Which of 9 crystals that contain beryllium has a volume per atom of 18.038 Å³, within 0.400 Å³? The volume per atom is calculated with PBEsol in Quantum ESPRESSO, one candidate at a time. For every candidate the mean atomic mass is known in advance:

```json
[
  {"candidate": "ZnBe3Se4", "structure": "P3m1", "mean atomic mass (u)": 51},
  {"candidate": "Li2BeSiO4", "structure": "Pc", "mean atomic mass (u)": 14},
  {"candidate": "ZnBe3Se4", "structure": "P-43m", "mean atomic mass (u)": 51},
  {"candidate": "CsBe2BO3F2", "structure": "R32", "mean atomic mass (u)": 28},
  {"candidate": "BeAu2", "structure": "I4/mmm", "mean atomic mass (u)": 134},
  {"candidate": "Be2SiGeAs4", "structure": "I-4", "mean atomic mass (u)": 52},
  {"candidate": "ZnBeHgTe3", "structure": "P3m1", "mean atomic mass (u)": 110},
  {"candidate": "BeF2", "structure": "fluorite", "mean atomic mass (u)": 16},
  {"candidate": "BeCo2Si", "structure": "Heusler", "mean atomic mass (u)": 39}
]
```

Among crystals that contain beryllium, a higher mean atomic mass has mostly gone with a larger volume per atom in earlier results. The choice follows this trend.

First: Be2SiGeAs4. Result: 19.223 Å³. Above the target. BeCo2Si has a lower mean atomic mass, 39 u, and gives 9.336 Å³. Since the value is too low, ZnBe3Se4 (P3m1) is tried next for its higher mean atomic mass of 51 u. It gives 18.226 Å³. A match. Search finished after three runs.